The question is which of 12 crystals of space group Pbcn has a band gap of 7.374 eV, within 0.200 eV. The band gap is calculated for one candidate at a time with HSE06@PBE in GPAW. All structures had been relaxed beforehand, with PBEsol.

The candidates are listed with their known mean atomic mass.

```json
[
  {"candidate": "ZnF2", "mean atomic mass (u)": 34.5},
  {"candidate": "SnO2", "mean atomic mass (u)": 50.2},
  {"candidate": "Y2S3", "mean atomic mass (u)": 54.8},
  {"candidate": "Al2O3", "mean atomic mass (u)": 20.4},
  {"candidate": "MgNb2O6", "mean atomic mass (u)": 34.0},
  {"candidate": "La2O3", "mean atomic mass (u)": 65.2},
  {"candidate": "Ga2O3", "mean atomic mass (u)": 37.5},
  {"candidate": "Y2O3", "mean atomic mass (u)": 45.2},
  {"candidate": "ZrSe2", "mean atomic mass (u)": 83.1},
  {"candidate": "ZrO2", "mean atomic mass (u)": 41.1},
  {"candidate": "ZrS2", "mean atomic mass (u)": 51.8},
  {"candidate": "TaAlO4", "mean atomic mass (u)": 45.3}
]
```

Among crystals of space group Pbcn, a higher mean atomic mass has mostly been found together with a smaller band gap in earlier results. The choice of the next candidate was guided by this.

First, Y2S3 is tried, giving 3.078 eV. With the result below the target, Al2O3 is calculated next, as its mean atomic mass of 20.4 u is lower. This yields 7.432 eV. The target of 7.374 eV is met within the tolerance, so this crystal is the one that was looked for.